## Screening crystals that contain zirconium by volume per atom

The runs below search 13 crystals that contain zirconium for one with a volume per atom of 17.600 Å³, within 0.300 Å³. Candidates are taken in turn, and each is calculated with PET-MAD-S 1.6 in UPET 0.3.1.

Each candidate's mean atomic mass was already known, and these values are collected below.

| candidate | structure | mean atomic mass (u) |
|---|---|---|
| Mg2ZrO4 | Imma | 29 |
| ZrHfMo2N4 | P2/m | 65 |
| ZrSi5N8 | Pm | 25 |
| ZrTiSi2 | Pmn2_1 | 49 |
| Zr5Hf3Si8 | Pm | 76 |
| ZrInN2 | P4/mmm | 59 |
| Zr4SiGe7 | Cm | 75 |
| ZrAs2 | Pnma | 80 |
| Zr4CN3 | Cmmm | 52 |
| Zr2HfCN2 | P-3m1 | 67 |
| Zr4Al2SbP | Pm | 71 |
| ZrHfSe4 | Pc | 98 |
| Zr3HfSi8 | P-1 | 56 |

For crystals that contain zirconium, earlier results show that the mean atomic mass and the volume per atom mostly rise together, with a higher mean atomic mass usually meaning a larger volume per atom. This pattern guided which candidates were tried.

1. A first calculation, for Zr2HfCN2, returns 12.369 Å³.
2. Since the value lies below the target, the search moves to a higher mean atomic mass and takes ZrAs2 (80 u), which yields 19.294 Å³.
3. The last two results, joined by a straight line, point to a mean atomic mass of about 77 u. Since Zr5Hf3Si8 comes nearest among those left, with 76 u, it is calculated next and gives 17.410 Å³.

With this the search ended, since this crystal meets the target of 17.600 Å³, after three runs in total.